Finding the strain along [001] under uniaxial stress that gives GaInAsP (Pmm2) a target phonon-limited hole mobility at 300 K

The goal is the strain along [001] under uniaxial stress that brings the phonon-limited hole mobility at 300 K of GaInAsP (Pmm2) to 355.71 cm²/(V s), within 5.00 cm²/(V s). We calculate with r2SCAN in VASP. For the mobility, the bands were fitted to HSE06 in VASP, and the electron–phonon couplings come from a GGA in Quantum ESPRESSO. For this question, the data set offers runs at -3.6, -2.4, -1.2 and 0 % and nowhere else.

Starting at -3.6 %, the calculation gives 300.08 cm²/(V s). The search opens at the extreme setting, and the result falls short of the target. Settings on one side are all that is left, and the next run, at -2.4 %, yields 357.15 cm²/(V s). The result is close enough to the target, and no further run is needed.